For AlCu2Ag (R-3m), which pressure gives a density of 8.5 g/cm³? A result within 0.1 g/cm³ counts. We find out with optB88-vdW in SIESTA. The calculations can be done at 0, 4, 8 and 16 GPa. No other settings are available.

First run: at 4 GPa, we get 7.9 g/cm³. The last value was too low. Since pressure raises the density, the right move is toward 16 GPa. The result there is 8.5 g/cm³. That is within the tolerance, so the search stops here.